## Selecting one of the films with (11-20) faces that contain sulfur by its ionisation energy

Our task is to find, among 14 films with (11-20) faces that contain sulfur, a crystal whose ionisation energy equals 4.884 eV within 0.080 eV. Calculations with PBEsol in VASP are carried out for one candidate at a time. Earlier calculations provide the band gap for every candidate. These values are collected below.

```
candidate,crystal structure,film,band gap (eV)
Zn5Te3S2(11-20),R3m,6.1 Å,1.72
Zn3BeSeS3(11-20),R3m,3.8 Å,3.11
Mg5SeS4(11-20),R3m,6.0 Å,2.86
Hg5Se4S(11-20),R3m,6.5 Å,0.70
ZnHgSeS(11-20),R3m,4.1 Å,1.73
MgZn3S4(11-20),P3m1,7.7 Å,2.83
Mg3Te2S(11-20),P-3m1,8.0 Å,1.16
Zn3Cd2SeS4(11-20),R3m,5.9 Å,1.96
ZnCd2Te2S(11-20),P3m1,6.5 Å,1.58
NaInS2(11-20),R-3m,5.7 Å,1.43
GeSn2Te2S(11-20),P3m1,6.3 Å,0.34
YTlS2(11-20),R-3m,5.9 Å,0.84
YCuSO(11-20),R3m,9.5 Å,1.62
Zn2TeS(11-20),P3m1,6.1 Å,2.10
```

Among films with (11-20) faces that contain sulfur, a larger band gap has mostly gone together with a higher ionisation energy in earlier results. We use this tendency to choose among the candidates.

Starting with ZnCd2Te2S(11-20), we obtain 5.397 eV. Since the value is too high, the next candidate should have a smaller band gap. We choose Mg3Te2S(11-20) (1.16 eV), which gives 4.931 eV. With 4.931 eV, Mg3Te2S(11-20) meets the target of 4.884 eV. The search required two runs.